We looked for the biaxial strain in the (0001) plane at which the band gap of AlBPN (P-6m2) comes to 0.754 eV, give or take 0.004 eV. All runs were done with PBE+D3 in Quantum ESPRESSO. Keep in mind that results exist only at -0.75, 0, +0.75 and +1.5 %.

The first run, at +1.5 %, gives 0.686 eV. At the end of the range, the first run gave a value that is too low. That leaves settings on one side only. Next is 0 %, which gives 0.756 eV.

It is within the tolerance, so the search is done after two runs. For exactly 0.754 eV, interpolation between the runs suggests about +0.043 %.